The task is to find, among 13 crystals that contain indium, a crystal whose maximum zone-centre phonon frequency without LO shift is 525.3 cm⁻¹ within 20.0 cm⁻¹. Each candidate is calculated in turn with RPBE, using SIESTA. Table: volume per atom for each candidate, taken from earlier calculations.

```
candidate          volume per atom (Å³)
InBiF4 (Cmmm)                     22.51
GaInBiAs (Pmm2)                   33.16
Li3GaIn (R3m)                     18.13
AlInBi2 (R3m)                     38.20
ScInO3 (R32)                      13.04
In7Au4Bi (Amm2)                   26.55
In3Sb2P (I-4m2)                   34.43
In2SbP (P3m1)                     32.70
AlInAs2 (R3m)                     27.59
GaInCu2O4 (P-3m1)                 13.42
In3AsP2 (Imm2)                    28.72
InN (wurtzite)                    16.90
GaIn2As2P (P3m1)                  27.97
```

Among crystals that contain indium, a larger volume per atom mostly goes with a lower maximum zone-centre phonon frequency without LO shift, as earlier results show. The search uses this to pick candidates.

The calculation for ScInO3, the first candidate, gives 574.5 cm⁻¹. Above the target: the next choice is InN, with a larger volume per atom of 16.90 Å³, giving 515.0 cm⁻¹. This crystal is the one sought, and the search ends.